## Setting the band gap of GeSnO4 (Cmmm) by way of the biaxial strain in the (001) plane

At which biaxial strain in the (001) plane does the band gap of GeSnO4 (Cmmm) reach 2.256 eV, within 0.020 eV? Calculations with HSE06@PBE in GPAW 26.7.0 should answer this. The geometries used here had been relaxed with PBE first. Keep in mind that runs are restricted to -2, -1, 0, +1 and +2 %.

The first run, at 0 %, gives 2.346 eV. That is too high. One run alone does not tell which way to go, so the next is at +2 %. It gives 2.166 eV.

A straight line through the last two runs reaches the target at about +1.0 %. The nearest available setting is +1 %, which gives 2.248 eV. Good enough. The search is finished.